**Finding the pressure that gives HfC (rock salt) a chosen linear thermal expansion coefficient at 300 K**

For HfC (rock salt), the pressure is varied until the linear thermal expansion coefficient at 300 K reaches 6.1 ×10⁻⁶/K within 0.1 ×10⁻⁶/K, with each run calculated by PET-OMAD-S in UPET 0.3.1. At settings other than 0, 4, 8 and 12 GPa, no runs could be done.

Starting at 8 GPa gives a value of 5.2 ×10⁻⁶/K. This is too low, and one run does not show which way to go, so a second run is made at 4 GPa. It gives 6.0 ×10⁻⁶/K. This meets the target within the tolerance, which ended the search.